Question: at which biaxial strain in the (0001) plane does the density of Sc4In3N7 (R-3m) come to 6.204 g/cm³, within 0.020 g/cm³? I answer it with PET-OMAD-S calculations in UPET 0.3.1. Runs are possible at -2, -1, 0, +1 and +2 % only.

The first run, at 0 %, gives 6.285 g/cm³. So far the result is too high. I know that stretching a crystal usually lowers its density. That points to +1 %, and there I got 6.195 g/cm³. That meets the target of 6.204 g/cm³, and I end the search.